The biaxial strain in the (110) plane is sought at which the band gap of GeO2 (rutile) reaches 4.325 eV, within 0.030 eV. This is answered by calculations with mBJ in VASP. For the structures, an earlier relaxation with r2SCAN was used. The runs are limited to -2.25, -1.5, -0.75 and 0 %.

The first run is made at -0.75 %. It gives 3.929 eV. This is too low. From one run, the direction is not known. So a second run is made at -1.5 %. It gives 4.133 eV.

By a linear estimate, about -2.21 % is needed. This is rounded to -2.25 %. There, 4.337 eV is obtained. The target of 4.325 eV is therefore reached within the tolerance. The search stops here.